### Biaxial strain in the (001) plane as a means of setting the in-plane stress of Ti4NbN5 (I4/m)

This section determines the biaxial strain in the (001) plane at which Ti4NbN5 (I4/m) attains an in-plane stress of -25.929 GPa, within 2.000 GPa, using r2SCAN calculations carried out in VASP. Calculations are available at -3, -1.5, +1.5 and +3 % and at no other settings.

Starting at +1.5 % gives a value of 9.224 GPa. So far the result is too high. It is known that more stretching needs more tensile stress, and this points the search toward -3 %. The value there is -25.893 GPa. Here the result agrees with the target of -25.929 GPa to within the tolerance, and the search closes after two runs.